This section describes a search among 10 crystals of space group P3m1 that contain iodine for an elastic constant C11 of 28.5 GPa, allowing 2.0 GPa. Candidates are calculated one at a time with PET-OMat-S in UPET. We begin from the formation energy of the candidates, taken from earlier calculations and given in the table that follows.

| candidate | formation energy (eV/atom) |
|---|---|
| Co2IN | 0.351 |
| CoNiPI | 0.008 |
| Ca2SbI | −1.273 |
| Ba2SbI | −1.401 |
| Zn2AsI | −0.198 |
| MnNiPI | −0.115 |
| MnCdPI | −0.080 |
| CuAuI2 | −0.133 |
| MnZnPI | −0.090 |
| Mg2AsI | −0.774 |

We know from earlier results that, within crystals of space group P3m1 that contain iodine, a higher formation energy usually comes with a higher elastic constant C11, and we let this guide the choice.

For Zn2AsI, the first candidate, the calculation yields 70.6 GPa.

Too high. Following the rule of thumb, we move to a lower formation energy and calculate Mg2AsI (−0.774 eV/atom), which gives 76.7 GPa.

For Mg2AsI the value has moved the wrong way, although the formation energy suggested otherwise. This is a reminder that the formation energy is only a rough guide, and the search continues. We are above the target, so a crystal with a lower formation energy comes next. For Ba2SbI, with −1.401 eV/atom, the value is 27.6 GPa.

With this value inside the tolerance, the search is complete after three runs, and this crystal is the one sought.